The strain along [100] under uniaxial stress required for a chosen uniaxial stress in Mg3ZnO4 (Imm2)

At which strain along [100] under uniaxial stress does the uniaxial stress of Mg3ZnO4 (Imm2) come to -1.2 GPa, to within 0.1 GPa? We answer this question with rigid-ion Morse calculations in LAMMPS 22 Jul 2025. Only the settings -2, -1, +1 and +2 % may be used for runs. Intermediate values are not accessible.

We begin at +2 %, which yields 0.9 GPa. We know from physics that more stretching needs more tensile stress. With the present value too high, the appropriate next setting is -1 %, and the calculation there gives -0.5 GPa.

From a linear estimate based on the last two runs, the target should be reached at about -2.5 %. The run at -2 %, the nearest possible setting, gives -1.2 GPa. This agrees with the target within the tolerance, and the search concludes.